**A target density among crystals of space group Pm**

The aim is to find, among 11 crystals of space group Pm, one with a density of 5.012 g/cm³, within 0.200 g/cm³. Candidates are calculated one after another with MACE-MPA-0 in MACE 0.3.16. The mean atomic mass is already known for every candidate:

```
candidate	mean atomic mass (u)
Si4Ge11Sn	64
HfTi7Si8	46
HfTiNbWO8	53
CoNiPd2Ge4	78
Ta6AsCN4	102
Ta2NbV2CrC4	66
Si7Ge	34
CoNi2IrSi4	60
PdPt3TeS3	114
Co2PdIrSi4	66
TaNb3N4	64
```

The search relies on a trend seen in earlier results for crystals of space group Pm. Those with a higher mean atomic mass mostly have a higher density. The first calculation, for Si7Ge, gives 2.692 g/cm³. The result is below the target. A crystal with a higher mean atomic mass is next, HfTiNbWO8 at 53 u, and it gives 7.204 g/cm³. A straight line through the last two results puts the target at a mean atomic mass of about 44 u. Of the remaining candidates, HfTi7Si8 comes nearest, with 46 u, and gives 5.085 g/cm³. That settles it: this is the crystal that was looked for.